I searched 8 crystals that contain antimony for an effective hole mass of 0.126 mₑ, with a tolerance of 0.006 mₑ, calculating one candidate at a time with MS2 in GPAW. The structures were relaxed beforehand with PBEsol, not with the method used for these values.

Here is the band gap for each candidate, taken from earlier calculations:

```
candidate	structure	band gap (eV)
Al4SbAs3	Cm	1.33
Al3SbAsP	P3m1	0.82
Ga5InSbAs2P3	Pm	0.66
Al4SbAs2P	Pm	1.30
Al2GaInSbAsP2	Pm	0.69
Ga5InSb3P3	Pm	0.50
Ga5InSb2AsP3	Pm	0.62
GaAlSb2	P3m1	0.49
```

Among crystals that contain antimony, a larger band gap has mostly gone with a larger effective hole mass in earlier results. I relied on that when picking candidates. The first run, on Al4SbAs3, gives 0.282 mₑ. Since the value is too high, the next choice is Ga5InSbAs2P3, whose band gap is smaller at 0.66 eV. The result is 0.167 mₑ. With the value too high, the next candidate is GaAlSb2, with a smaller band gap (0.49 eV). It yields 0.132 mₑ. This is the one, and the search ends here.